**Tuning the volume per atom of LaIn5Ir (P4/mmm) through the biaxial strain in the (001) plane**

Which biaxial strain in the (001) plane brings the volume per atom of LaIn5Ir (P4/mmm) to 23.860 Å³, give or take 0.030 Å³? The answer comes from PBEsol calculations in GPAW. Results are available for -0.8, 0, +0.8 and +1.6 %, and nowhere in between.

A first calculation at 0 % yields 23.413 Å³. So far the result is too low, and stretching a crystal usually gives it more volume. This points to +0.8 % as the next setting. It gives 23.631 Å³. The last two runs, joined by a straight line, point to about +1.64 %. The nearest setting available is +1.6 %, and it gives 23.847 Å³. This is within the tolerance, so the search ends here.